Target: a volume per atom of 19.59 Å³ for SiSn3C2 (P3m1), within 0.09 Å³, set by biaxial strain in the (0001) plane. Runs use r2SCAN+rVV10 in the unnamed code. The choice of setting is restricted to -2.4, -1.2, 0, +1.2 and +2.4 %.

The first run, at 0 %, gives 18.75 Å³.

The value so far is too low. Since stretching a crystal usually gives it more volume, the next setting is +1.2 %, which gives 19.20 Å³.

A straight line through the last two runs reaches the target at about +2.2 %. The nearest available setting, +2.4 %, gives 19.64 Å³.

This meets the target within the tolerance, and no further runs are needed.